To determine which of 13 crystals that contain scandium has an effective hole mass of 0.332 mₑ (tolerance 0.060 mₑ), successive PBE calculations were performed in CP2K, one candidate at a time.

Earlier calculations provide the band gap of each candidate. These are collected in the following table.

```
candidate           band gap (eV)
CaSc2TiO6 (R3)              3.403
ScAl2Ga2N5 (R3m)            2.404
LuScO3 (P3m1)               3.528
Y2ScAlN4 (I4/mmm)           0.451
ScBi3Se2O4 (Amm2)           1.136
ScAlIn4N6 (Cm)              0.684
SrLi3ScTe4 (P-43m)          1.867
Sc3GaN4 (R-3m)              0.554
La2YScO6 (P3m1)             3.282
La2ScTaO7 (Cmmm)            2.719
YScAl2O6 (P2_1/c)           3.281
ScAl2Ga3P6 (P3m1)           1.190
LaScAl2O6 (R32)             3.775
```

Earlier data for crystals that contain scandium suggest that the band gap and the effective hole mass vary together: where the band gap is larger, the effective hole mass is mostly larger as well. The choice of candidates followed this pattern.

The initial candidate was LuScO3, whose effective hole mass came out at 0.850 mₑ. To lower the value, a candidate with a smaller band gap was selected. La2ScTaO7, with 2.719 eV, gave 1.494 mₑ. The calculation for La2ScTaO7 moved the result in the wrong direction, showing that other factors besides the band gap play a part. The search went on. With the result above the target, the search moved to ScAl2Ga3P6, whose band gap is smaller at 1.190 eV, and obtained 0.391 mₑ. As the value lies within the tolerance, this is the crystal sought, found after three runs.